**Finding a target bulk modulus within crystals with the rock-salt structure**

We search 15 crystals with the rock-salt structure for one with a bulk modulus of 84.07 GPa to within 10.00 GPa. Candidates are calculated one after another using CHGNet 0.3.0 in the chgnet package. The table below lists the mean nearest-neighbour distance of the candidates, as obtained in earlier calculations.

| candidate | mean nearest-neighbour distance (Å) |
|---|---|
| LaBi | 3.3137 |
| HfC | 2.3251 |
| YP | 2.8385 |
| ZrN | 2.3074 |
| VN | 2.0632 |
| HfN | 2.2662 |
| MoC | 2.1894 |
| TiC | 2.1667 |
| GeC | 2.1757 |
| PbSe | 3.1088 |
| MgSe | 2.7490 |
| YAs | 2.9144 |
| SnSe | 3.0307 |
| ScP | 2.6676 |
| PbTe | 3.2873 |

Earlier results for crystals with the rock-salt structure show a tendency for the bulk modulus to be lower when the mean nearest-neighbour distance is larger. This is used to guide the selection.

The search begins with HfC. Its bulk modulus is 237.68 GPa. Since the result is too high, the next candidate should have a larger mean nearest-neighbour distance. We choose YAs, with 2.9144 Å, and obtain 66.21 GPa. From the last two results, a linear estimate suggests a mean nearest-neighbour distance of about 2.8530 Å. We therefore calculate YP, whose mean nearest-neighbour distance of 2.8385 Å is the closest left, and obtain 88.76 GPa. This crystal is therefore the one that was sought, and the search ends after three runs.